Screening films that contain gallium for a specified electron affinity

Among 13 films that contain gallium, an electron affinity of 4.020 eV, within 0.050 eV, is sought. Each candidate is calculated in turn with PBEsol in GPAW. Structures were relaxed beforehand with r2SCAN.

The band gap of each candidate, known from earlier calculations, is listed below.

```
candidate       crystal structure    film  band gap (eV)
Al2GaAsP2(010)               Imm2   3.9 Å           2.08
GaInSbP(11-20)               P3m1   6.3 Å           0.32
GaAlAs2(100)               Pmn2_1   8.0 Å           1.10
GaBP2(11-20)                  R3m   3.5 Å           1.55
GaAs(110)             zinc blende  10.2 Å           0.79
AlGa2P3(100)                   C2   5.8 Å           0.50
Al2GaSb3(010)                Imm2  13.1 Å           0.61
Al3Ga2P5(010)                  Cm   7.7 Å           1.33
Ga2InAs2P(100)               Imm2   6.1 Å           0.47
Ga2O3(0001)                  R-3c   4.5 Å           2.34
Ga2AsN(11-20)                P3m1   3.6 Å           2.09
Ga3In2As5(010)                 Cm   8.2 Å           1.08
AlGa3As3P(010)                 Cm   9.9 Å           0.83
```

Among films that contain gallium, those with a larger band gap have mostly had a smaller electron affinity in earlier results, and the search uses this.

The search starts with AlGa3As3P(010), which gives 4.253 eV. This is too high, so the next candidate has a larger band gap: GaAlAs2(100), with 1.10 eV. It gives 4.020 eV. That is close enough to the target, and this crystal is the one looked for.